**Pressure as a control on the band gap of LiAlO2 (R-3m)**

We search for the pressure that brings the band gap of LiAlO2 (R-3m) to 6.358 eV, with a tolerance of 0.020 eV. Each run uses PBE in CP2K 2026.2. The calculations can be set up for the following settings and no others: 0, 1.5, 3 and 4.5 GPa.

Starting at 0 GPa gives 6.148 eV.

The first result, taken at an end of the range, was too low. This leaves only one direction open. Running with 3 GPa gives 6.354 eV.

This falls within the tolerance. The search is complete after two runs.